The question for HfNiSn (half-Heusler) is at which share of Hf replaced by Ti its mean nearest-neighbour distance reaches 2.573 Å, within 0.004 Å. I am answering it with PET-OMAD-S calculations in UPET 0.3.1. Runs are possible only at 0, 25, 50, 75 and 100 %, so the answer has to come from these settings.

My first calculation was at 100 %. The result is 2.542 Å.

First run: extreme setting, value too low. Remaining settings lie on one side. Run at 50 % gives 2.574 Å.

With that, the target of 2.573 Å is met within the tolerance, after two runs in total.

The runs, interpolated, give about 51.6 % as the setting for exactly 2.573 Å.